### Which of the bismuth-doped crystals that contain sulfur has the wanted change in volume per atom

We look for a crystal with a change in volume per atom of 4.827 % within 0.200 % among 11 bismuth-doped crystals that contain sulfur. Each candidate gets its own r2SCAN+rVV10 calculation in the unnamed code. For each candidate, the table gives the distance to the site's neighbours known from earlier calculations.

| candidate | crystal structure | defect | mean distance to neighbours (Å) |
|---|---|---|---|
| ReMo3S8 | Pmm2 | Bi-doped, cell of 24 atoms | 2.6151 |
| Mg2InAgS4 | I-42m | Bi-doped, cell of 40 atoms | 2.7690 |
| Pb3SeS2 | I4/mmm | Bi-doped, cell of 30 atoms | 3.1063 |
| Hg5Te2Se2S | Cm | Bi-doped, cell of 30 atoms | 2.8918 |
| Cu2ZnSnS4 | I-42m | Bi-doped, cell of 32 atoms | 2.6649 |
| Pb7Se2S5 | P-1 | Bi-doped, cell of 28 atoms | 2.8982 |
| Ge3SnSe3S | Pm | Bi-doped, cell of 32 atoms | 2.7799 |
| WMoSe2S2 | P3m1 | Bi-doped, cell of 36 atoms | 2.8735 |
| Cd4Te3S | Pmm2 | Bi-doped, cell of 32 atoms | 2.8145 |
| SnPb5Te4S2 | Pm | Bi-doped, cell of 24 atoms | 3.0764 |
| GeS2 | P4_2/nmc | Bi-doped, cell of 24 atoms | 2.6846 |

To choose candidates, we use a trend from earlier results: among bismuth-doped crystals that contain sulfur, a larger distance to the site's neighbours mostly comes with a smaller change in volume per atom.

The search begins with Bi-doped Pb3SeS2 and obtains 1.023 %. Since the value is too low, we choose Bi-doped Mg2InAgS4, with a smaller distance to the site's neighbours of 2.7690 Å, and obtain 2.264 %. We need a smaller distance to the site's neighbours and take Bi-doped ReMo3S8, with 2.6151 Å. It returns 4.915 %. That matches the target 4.827 % within the tolerance, and the search stops at this crystal after three runs.